To find where the mean nearest-neighbour distance of InAlSb2 (P3m1) equals 2.699 Å within 0.001 Å, we vary the biaxial strain in the (0001) plane and calculate each setting with PET-OMAD-S in UPET. We compute this quantity only at -1.5, -1, -0.5 and 0 %.

A first calculation at 0 % gives 2.712 Å.

With the current value too high, we turn to −0.5 %, because stretching a crystal usually moves its atoms apart. This run yields 2.708 Å.

From a linear estimate, the target lies at about −1.63 %. The nearest setting we can use is −1.5 %, and it yields 2.699 Å.

This meets the target: −1.5 % gives 2.699 Å.